**The biaxial strain in the (001) plane that gives Mg3Cd4Te6Se (Cm) a chosen in-plane stress**

Task: find the biaxial strain in the (001) plane at which the in-plane stress of Mg3Cd4Te6Se (Cm) reaches -1.0 GPa, within 0.1 GPa. Calculations with PET-OMat-S in UPET 0.3.1 answer this. The available settings are -2, -1, +1 and +2 %, and nothing in between can be run.

Run one: +1 %, giving 0.5 GPa.

Because more stretching needs more tensile stress, a value that is too high calls for a move toward -2 %. There the result is -1.0 GPa. That is within the tolerance of the target, so the search ends.